Biaxial strain in the (11-20) plane and the minimum direct gap of NaRhO2 (R-3m)

r2SCAN calculations in VASP 6.6.1 locate the biaxial strain in the (11-20) plane that gives NaRhO2 (R-3m) a minimum direct gap of 1.72 eV, within 0.01 eV. These calculations use structures previously relaxed with PBEsol. The setup permits calculations at 0, +1, +2 and +3 % and at no other settings.

The first run, at 0 %, gives 1.86 eV. The search opens at the extreme end of the range, and the result there is too high. That leaves settings on one side only. We run +2 % next and obtain 1.76 eV. From the last two runs, a linear estimate gives about +2.8 %. The closest setting is +3 %, and it gives 1.72 eV. The result lies within the tolerance, which ends the search after three runs.

The table below lists every run described above, in the order we made them.

| strain (%) | minimum direct gap (eV) |
|---|---|
| 0 | 1.86 |
| 2 | 1.76 |
| 3 | 1.72 |